The task is to find, among 12 crystals of four elements, one whose effective hole mass equals 0.526 mₑ within 0.070 mₑ. Calculations with SCAN in VASP are done one candidate at a time. Each candidate's minimum direct gap is available from earlier calculations. These values appear in the table that follows.

| candidate | minimum direct gap (eV) |
|---|---|
| AlTlAsP (R3m) | 0.386 |
| Cs2AgBiCl6 (Fm-3m) | 3.005 |
| YAlAsP (R3m) | 1.974 |
| ZrTiPb2O6 (P4mm) | 2.514 |
| Al2GaInS6 (P-3m1) | 1.538 |
| KGaSiO4 (P6_3) | 4.690 |
| CsPbI2Br (P4/mmm) | 1.580 |
| BaNa2SiS4 (I-42m) | 3.352 |
| LaLuAl2O6 (R32) | 5.486 |
| LaAl2BiO6 (P-3m1) | 2.813 |
| MgTiAl2O6 (P4/mmm) | 1.070 |
| AlAuAsI (R3m) | 1.362 |

We draw on earlier results for crystals of four elements. In these, a larger minimum direct gap usually comes with a larger effective hole mass. The search is guided accordingly. We begin with Al2GaInS6. The result is 0.414 mₑ. Too low. We move to a larger minimum direct gap and select YAlAsP, with 1.974 eV. There the value is 0.407 mₑ. Contrary to the guide, YAlAsP took us further from the target. Evidently the minimum direct gap does not decide everything. We go on. To raise the result, a candidate with a larger minimum direct gap is selected: ZrTiPb2O6 (2.514 eV), giving 0.542 mₑ. The result matches the target of 0.526 mₑ. This crystal is the one sought.